At what biaxial strain in the (001) plane does GaAgTeSe (Cc) have a minimum direct gap of 0.27 eV, within 0.01 eV? PBEsol runs in GPAW are used to find out. Runs are possible only at -2.4, -1.2, 0, +1.2 and +2.4 %.

Starting at 0 % yields 0.21 eV. Too low so far. With a single point the direction is unknown, so +1.2 % is tried next, giving 0.19 eV. A straight line through the last two runs reaches the target near -3.6 %. The nearest available setting is -2.4 %, which gives 0.27 eV. Here the search ends, since the result is within the tolerance.